Target for this search: a volume per atom of 26.131 Å³ for Zn3CdTe2S2 (P-4m2), within 0.030 Å³, set by choosing the biaxial strain in the (001) plane. The runs are done with PBE in Quantum ESPRESSO. At present, the calculations can be carried out at -1.6, -0.8, 0, +0.8 and +1.6 % only.

The first run, at 0 %, gives 25.942 Å³. So far the result is too low. It is known that stretching a crystal usually gives it more volume. Following this, the search moves to +1.6 % and obtains 26.266 Å³. The linear estimate through the last two points is about +0.93 %. At +0.8 %, the nearest setting available, the result is 26.127 Å³. With this result inside the tolerance, no further runs are needed.